This section determines the share of Sn replaced by Ge at which the volume per atom of SnO2 (rutile) reaches 12.546 Å³, within 0.100 Å³, using PBE calculations in GPAW. Calculations are available only at the settings 0, 25, 50, 75 and 100 %.

Starting at 25 %, the calculation returns 11.806 Å³.

This value is too low, and a single run does not show which direction to take, so a second run is made at 75 %. It gives 10.459 Å³.

Because the previous step led away from the target, the setting is changed to 0 %, on the opposite side. The result is 12.486 Å³.

The target of 12.546 Å³ is thereby met within the tolerance, and the search ends after three runs.